At which biaxial strain in the (0001) plane does the in-plane stress of SnS2 (R-3m) come to 2.74 GPa, within a tolerance of 0.30 GPa? Calculations with HSE06+D3(BJ), carried out in the unnamed plane-wave code, are used to answer this. Runs were possible at -1.6, -0.8, +0.8 and +1.6 % only, and the discussion below is confined to these settings.

Beginning at -1.6 %, the first run returns -2.96 GPa.

At +0.8 %, the calculation gives 1.33 GPa. This setting was selected because the preceding value was too low and because more stretching needs more tensile stress.

Linear estimation from the two latest runs suggests a setting of about +1.59 %. The nearest available choice, +1.6 %, is calculated next and yields 2.59 GPa.

The result agrees with the target of 2.74 GPa to within the tolerance, so no further runs are required.

For reference, the following table lists every run in the sequence in which it was performed.

```
strain (%)  in-plane stress (GPa)
-1.6                        -2.96
0.8                          1.33
1.6                          2.59
```